**Screening crystals that contain indium for a target elastic constant C11**

The question addressed is which of 12 crystals that contain indium reaches an elastic constant C11 of 222 GPa, within 6 GPa. The elastic constant C11 is obtained candidate by candidate from MACE-MPA-0 calculations in MACE 0.3.16. The table below lists the formation energy of the candidates, taken from earlier calculations.

```
candidate,formation energy (eV/atom)
InCuO2 (R-3m),-1.276
AlGaIn3As5 (R3m),-0.284
GaInSbN (P3m1),0.074
GaInSe3 (R32),-0.405
In4Ni3Cu3Ag2 (P3m1),0.032
TmInAu2 (Heusler),-0.703
Al3InSbAs3 (R3m),-0.321
Sc3AlInN5 (R3m),-1.314
In5SbAs4 (I-4m2),-0.212
In5B2Sb7 (R3m),0.223
In4SbAsP2 (I-42m),-0.185
GaInBi2S6 (P-6m2),-0.386
```

The choice of candidates is guided by earlier results for crystals that contain indium, in which a higher formation energy mostly accompanies a lower elastic constant C11.

The first candidate is GaInBi2S6, with a calculated elastic constant C11 of 65 GPa. Since the result is too low, the search moves to a lower formation energy. The candidate Sc3AlInN5, whose formation energy is -1.314 eV/atom, gives 392 GPa. The last two results, joined by a straight line, point to a formation energy of about -0.832 eV/atom. Calculation for the nearest remaining candidate, TmInAu2 with -0.703 eV/atom, returns 117 GPa. According to a linear estimate based on the last two results, the target corresponds to a formation energy of about -0.936 eV/atom. InCuO2, at -1.276 eV/atom, is the closest candidate remaining and gives 146 GPa. On the basis of the results so far and the rule that guided the search, the wanted crystal should have a formation energy between -1.314 eV/atom and -1.276 eV/atom. None of the remaining untried candidates lies in that range, so the search ends here without a match. The closest result was that of InCuO2, with 146 GPa.